Here the question is at which biaxial strain in the (0001) plane the mean nearest-neighbour distance of Sc2Ge2Te5 (P-3m1) comes to 2.8626 Å (within 0.0010 Å). Calculations with LDA in CP2K provide the answer. Runs are available at -0.75, 0, +0.75 and +1.5 % and at no other settings.

At +0.75 %, the starting point, the result is 2.8764 Å. The value so far is too high. Since stretching a crystal usually moves its atoms apart, the next run moved to 0 %, which gave 2.8690 Å. Following a straight line through the two most recent runs, we expect the target around -0.65 %. At -0.75 %, the nearest available setting, we obtain 2.8620 Å. This is close enough to 2.8626 Å to satisfy the tolerance, and the search stops at this point.